Tuning the mean nearest-neighbour distance of Si8Ge3Sn (P3m1) by strain along [0001] under uniaxial stress

Target: a mean nearest-neighbour distance of 2.401 Å for Si8Ge3Sn (P3m1), within 0.001 Å. Parameter: strain along [0001] under uniaxial stress. Method: SevenNet-l3i5 in SevenNet 0.13.0. Only the settings -2, -1, 0, +1 and +2 % can be run.

Run 1 at 0 % gives 2.414 Å.

Stretching a crystal usually moves its atoms apart, and the value so far is too high. The next run accordingly uses −2 % and yields 2.401 Å. This meets the target of 2.401 Å within the tolerance, and the search stops here.